### Candidates for a target ionisation energy among films that contain hydrogen

The search covers 10 films that contain hydrogen. Target: an ionisation energy of 4.4 eV, tolerance 0.1 eV. Each candidate is calculated separately with r2SCAN in the unnamed plane-wave code.

Known band gaps of the candidates, from earlier calculations, are as follows.

| candidate | crystal structure | film | band gap (eV) |
|---|---|---|---|
| Cs2PtH3F3(110) | Fmm2 | 6.2 Å | 3.22 |
| H4NF(10-10) | P6_3mc | 3.8 Å | 6.45 |
| CaPbH4(100) | Pmn2_1 | 9.0 Å | 1.32 |
| HC2N3(110) | Cmc2_1 | 7.7 Å | 3.38 |
| Rb3B3H8Cl4(001) | – | 10 Å, Cl at the surface | 1.68 |
| RbBH4(001) | – | 10 Å, H at the surface | 6.38 |
| NaH(110) | rock salt | 8.5 Å | 3.24 |
| Si3SnH(100) | – | 13 Å, H-capped, H at the surface | 1.08 |
| Ge3H(111) | – | 10 Å, H-capped, H at the surface | 0.78 |
| CdHClO(11-20) | P6_3mc | 7.3 Å | 3.60 |

Within films that contain hydrogen, earlier results link a larger band gap to a higher ionisation energy in most cases. The selection relies on this.

The search starts with H4NF(10-10), which gives 7.0 eV.

To bring the value down, a crystal with a smaller band gap is taken: NaH(110), at 3.24 eV. Its result is 4.2 eV.

From a straight line through the two latest results, the target corresponds to a band gap of about 3.47 eV. The next candidate is HC2N3(110), at 3.38 eV, with a result of 6.8 eV.

The band gap window set by the results and the search rule, 3.24 eV to 3.38 eV, contains no untried candidate, so the search ends without a match. The closest result was for NaH(110), which gave 4.2 eV.